The ionisation energy of MgGeN2 (R3m) is to be brought to 4.98 eV, within 0.01 eV, by choosing the thickness of a film with (11-20) faces. The calculations use VASP 6.6.1 with PBEsol. Calculations can be done at 4.8, 6.4, 8 and 9.6 Å and at no other setting.

Starting at 4.8 Å, the result is 5.16 eV.

A value that is too high at the outermost setting leaves a single direction open. The search therefore continues with 6.4 Å and obtains 5.09 eV.

Since the last step fell short, the next run goes further, to 9.6 Å, and gives 4.90 eV.

With the target between the values at 6.4 Å and 9.6 Å, the setting 8 Å is chosen next. It gives 4.98 eV.

The result lies close enough to 4.98 eV, so the search stops after four runs.